Which of 16 films with (010) faces that contain iridium has a work function of 4.756 eV, within 0.060 eV? Calculations with PBEsol in VASP are run for one candidate at a time. The starting point is the mean nearest-neighbour distance of each candidate, taken from earlier calculations. The table lists them.

| candidate | crystal structure | film | mean nearest-neighbour distance (Å) |
|---|---|---|---|
| AgIrTe4(010) | P2_1/c | 13.2 Å | 2.6529 |
| Ti2AlCo2Ir(010) | Amm2 | 3.8 Å | 2.3741 |
| RhIrO4(010) | Cmmm | 9.5 Å | 1.9471 |
| Al3Cu2Ir(010) | Cmmm | 6.3 Å | 2.5744 |
| IrWO5(010) | Amm2 | 5.9 Å | 1.8848 |
| Al3Ir(010) | C2/m | 5.8 Å | 2.5247 |
| TiIrSi(010) | Pnma | 3.8 Å | 2.4380 |
| AlCo2Ir(010) | Immm | 8.2 Å | 2.4474 |
| IrRuGe2(010) | Pmn2_1 | 17.6 Å | 2.4774 |
| IrWO4(010) | Cmmm | 6.7 Å | 1.9659 |
| IrCS4(010) | P2_1/c | 8.5 Å | 1.8747 |
| PdIrSi2(010) | Pmn2_1 | 10.8 Å | 2.3968 |
| PdIrGe2(010) | Pmc2_1 | 18.6 Å | 2.4584 |
| IrRuO4(010) | Cmmm | 6.3 Å | 1.9357 |
| PtIrSiGe(010) | P2_1/m | 3.6 Å | 2.3563 |
| Ir3RuO8(010) | Cmmm | 9.5 Å | 1.9434 |

Earlier results for films with (010) faces that contain iridium show that the mean nearest-neighbour distance and the work function mostly move in opposite directions. This trend guides the choice of candidates.

First, RhIrO4(010) is examined. Its work function is 6.190 eV. Too high a value calls for a larger mean nearest-neighbour distance. The candidate AgIrTe4(010), with 2.6529 Å, is calculated next and gives 4.610 eV. A straight line through the last two results puts the target at a mean nearest-neighbour distance of about 2.5877 Å. Of the remaining candidates, Al3Cu2Ir(010) comes nearest, with 2.5744 Å. It gives 4.766 eV. It meets the target of 4.756 eV within the tolerance. The search ends after three runs.